A search for a given elastic constant C11 among crystals that contain magnesium

In this exercise, the elastic constant C11 of 11 crystals that contain magnesium is calculated one at a time with PET-OMat-S in UPET until one comes within 8.0 GPa of 338.1 GPa.

For each candidate, the volume per atom was obtained in earlier calculations. The values are collected here.

| candidate | structure | volume per atom (Å³) |
|---|---|---|
| MgNi3O4 | Pm-3n | 9.8 |
| MgHg4SeS4 | R3m | 26.9 |
| MgCuO2 | P3m1 | 11.3 |
| CaMg2P2 | P-3m1 | 21.8 |
| Mg3Cu3As4 | P-43m | 20.3 |
| SrMgTeSe | R3m | 28.9 |
| Mg2FeNi4RhC2 | I4/mmm | 11.4 |
| Mg2In3Ag3 | P-6m2 | 21.0 |
| Mg7Pd3 | Im-3m | 20.3 |
| CaMg2As2 | P-3m1 | 23.8 |
| KMgBi | P4/nmm | 34.8 |

In earlier results for crystals that contain magnesium, crystals with a larger volume per atom mostly show a lower elastic constant C11. That is the rule used here to select candidates. First, SrMgTeSe is calculated, giving 65.0 GPa. That is too low, so the next candidate should have a smaller volume per atom: MgNi3O4, with 9.8 Å³. It gives 332.7 GPa. That is close enough to 338.1 GPa: MgNi3O4 gives 332.7 GPa, and two runs were needed.